At which biaxial strain in the (0001) plane does the mean nearest-neighbour distance of CaLiP (P-62m) reach 2.762 Å, within 0.002 Å? This section answers the question with PBEsol calculations in CP2K. Keep in mind that the settings are fixed in advance. Only -1, 0, +1 and +2 % can be used.

The search begins with a run at 0 %, which gives 2.740 Å.

We know that stretching a crystal usually moves its atoms apart. With the current value too low, this points to +2 % as the next setting, which gives 2.761 Å. Since this is close enough to 2.762 Å, the search is complete.